Among 12 films that contain silicon, we look for one whose ionisation energy is 6.53 eV, to within 0.10 eV. Each candidate is calculated separately with PBE, using Quantum ESPRESSO.

From earlier calculations, the mean nearest-neighbour distance of each candidate is already known. The values are listed below.

```json
[
  {"candidate": "Zr2Pt2SiGe(11-20)", "crystal structure": "R3m", "film": "4.4 Å", "mean nearest-neighbour distance (Å)": 2.54},
  {"candidate": "ZrSiO4(001)", "crystal structure": "I4_1/a", "film": "5.3 Å", "mean nearest-neighbour distance (Å)": 1.74},
  {"candidate": "SiPbC2(11-20)", "crystal structure": "R3m", "film": "6.8 Å", "mean nearest-neighbour distance (Å)": 1.84},
  {"candidate": "Si2GeC(11-20)", "crystal structure": "P3m1", "film": "8.7 Å", "mean nearest-neighbour distance (Å)": 2.07},
  {"candidate": "ZnSiO3(100)", "crystal structure": "C2/m", "film": "17.8 Å", "mean nearest-neighbour distance (Å)": 1.81},
  {"candidate": "SiO2(010)", "crystal structure": "Cc", "film": "13.2 Å", "mean nearest-neighbour distance (Å)": 1.59},
  {"candidate": "CaAl2SiPb(11-20)", "crystal structure": "P3m1", "film": "4.3 Å", "mean nearest-neighbour distance (Å)": 2.66},
  {"candidate": "CdSiSbN(11-20)", "crystal structure": "P3m1", "film": "3.9 Å", "mean nearest-neighbour distance (Å)": 2.00},
  {"candidate": "Si2N2O(010)", "crystal structure": "Cmc2_1", "film": "8.3 Å", "mean nearest-neighbour distance (Å)": 1.65},
  {"candidate": "In2Si2O7(110)", "crystal structure": "C2/m", "film": "15.7 Å", "mean nearest-neighbour distance (Å)": 1.73},
  {"candidate": "SnSiO4(100)", "crystal structure": "Pmn2_1", "film": "6.0 Å", "mean nearest-neighbour distance (Å)": 1.78},
  {"candidate": "SiGeO4(100)", "crystal structure": "Cmmm", "film": "15.3 Å", "mean nearest-neighbour distance (Å)": 1.80}
]
```

For films that contain silicon, earlier results suggest a simple trend: the mean nearest-neighbour distance and the ionisation energy tend to move in opposite directions, so a larger mean nearest-neighbour distance mostly means a lower ionisation energy. We let this trend guide the search.

The first candidate is SiPbC2(11-20), and its ionisation energy comes out as 3.81 eV. Since the value is too low, the next candidate should have a smaller mean nearest-neighbour distance. We take SiO2(010), with 1.59 Å, which gives 6.56 eV. This is close enough to the target, so we have found the crystal in question.